The goal is a Fermi velocity of 3.4 ×10⁵ m/s, within 0.2 ×10⁵ m/s, among 12 crystals of space group R-3m. The candidates are calculated one by one with vdW-DF-C09 in SIESTA 5.4.2. Before these calculations, all structures were relaxed with PBEsol. For guidance, the table below gives the known mean atomic mass of each candidate.

\begin{tabular}{lr}
\hline
candidate & mean atomic mass (u) \\
\hline
RuRe & 144 \\
ReW3 & 184 \\
CoCu & 61 \\
LiCdO2 & 38 \\
TaWC2 & 97 \\
VWC2 & 65 \\
NiCu & 61 \\
MnW3 & 152 \\
FeW3 & 152 \\
FePd & 81 \\
W3Mo & 162 \\
NbWC2 & 75 \\
\hline
\end{tabular}

Among crystals of space group R-3m, a higher mean atomic mass has mostly gone together with a higher Fermi velocity in earlier results. We use this to choose the next candidate.

Starting with NbWC2, the Fermi velocity is 7.0 ×10⁵ m/s. Because the result is too high, we choose LiCdO2 next, whose mean atomic mass of 38 u is lower. Its value is 2.0 ×10⁵ m/s. Below target. The next choice is VWC2, with a higher mean atomic mass of 65 u. Its result is 5.7 ×10⁵ m/s. That is too high, so a crystal with a lower mean atomic mass is next: CoCu, whose mean atomic mass is 61 u. It gives 3.3 ×10⁵ m/s. This is the crystal we were looking for, so the search ends here, after four runs.